**Ga2TeSe (P3m1): solving for the biaxial strain in the (0001) plane that yields a given band gap**

The question here is at which biaxial strain in the (0001) plane the band gap of Ga2TeSe (P3m1) reaches 0.9 eV, within 0.1 eV. We answer it with r2SCAN+D3(BJ) calculations in VASP. The structures used here were relaxed beforehand with PBE+D3(BJ). Calculations are possible at -0.8, 0, +0.8 and +1.6 %, and at no other settings.

At 0 %, the first calculation comes out at 0.7 eV. Since the result falls short and a single run shows no direction, we check −0.8 % as well. There the value is 0.9 eV. This is within the tolerance of the target, so the search stops here.